This section looks for a crystal among 15 nitrogen interstitials whose defect formation energy is 4.421 eV, give or take 0.300 eV. Candidates are calculated one by one with SevenNet-0 in SevenNet 0.13.0. The maximum shift of a host atom of every candidate is already known from earlier calculations. The table below collects these values.

```
candidate,crystal structure,defect,max. shift of a host atom (Å)
AlB2N3,Cmc2_1,"N interstitial, cell of 49 atoms",0.47
LiC6,P6/mmm,"N interstitial, cell of 43 atoms",0.55
ScBe5,P6/mmm,"N interstitial, cell of 37 atoms",0.32
Al,hcp,"N interstitial, −2.4% biaxial strain in the (0001) plane, cell of 37 atoms",0.17
Zr3HfCN3,Amm2,"N interstitial, cell of 33 atoms",0.37
CsO2,I4/mmm,"N interstitial, cell of 25 atoms",0.81
Al2Cu,P-3m1,"N interstitial, cell of 28 atoms",0.09
HfTiMo2Si4,Pm,"N interstitial, cell of 33 atoms",0.18
BN,zinc blende,"N interstitial, cell of 33 atoms",0.59
Hf,hcp,"N interstitial, cell of 37 atoms",0.02
CoNiSi4,Pmmn,"N interstitial, cell of 25 atoms",0.39
Ir,fcc,"N interstitial, cell of 28 atoms",0.23
FePt3,P4/mmm,"N interstitial, cell of 33 atoms",0.17
Al8CoCuRu2,P4/mmm,"N interstitial, cell of 25 atoms",0.15
Mg14SiSb,P-6m2,"N interstitial, cell of 33 atoms",0.13
```

Among nitrogen interstitials, earlier results indicate that the maximum shift of a host atom and the defect formation energy tend to rise together. This is used to guide the choice. Our first calculation, for the N interstitial in AlB2N3, yields 2.978 eV. The last result is too low, which points to a crystal with a larger maximum shift of a host atom. For the N interstitial in BN, with 0.59 Å, we get 9.031 eV. A straight line through the last two results puts the target at a maximum shift of a host atom of about 0.50 Å. Of the remaining candidates, the N interstitial in LiC6 (0.55 Å) comes closest, and it gives 5.032 eV. The search ended without a match. Going by the results so far and the rule that guided the search, the wanted crystal should have a maximum shift of a host atom between 0.47 Å and 0.55 Å, but none of the untried candidates falls in that range. The closest result was that of the N interstitial in LiC6, at 5.032 eV.